So for SiO2 (P3_221), we're looking for the shear strain between [1-100] and [0001] where the band gap comes out at 10.022 eV, within 0.007 eV. The runs are RS-DDH, done in VASP 6.6.1. The structures weren't relaxed with the same method. That was done beforehand with HSE06. Runs are possible at 0, +2.25, +4.5 and +6.75 %. That's the full list.

Let's begin at 0 %. We get 10.099 eV. The first run used the extreme setting. Its value came out too high. That leaves one direction. We try +2.25 % and get 10.069 eV.

The straight line through the last two results reaches the target near +5.8 %. So next is +6.75 %, the closest we have. That gives 9.956 eV. Put a straight line through those two points. The target sits at roughly +4.1 %. We run +4.5 %, the nearest setting, and get 10.018 eV. That is close enough to 10.022 eV. The search is done after four runs.

Here are all the runs, in the order we made them.

\begin{tabular}{lr}
\hline
strain (\%) & band gap (eV) \\
\hline
0 & 10.099 \\
2.25 & 10.069 \\
6.75 & 9.956 \\
4.5 & 10.018 \\
\hline
\end{tabular}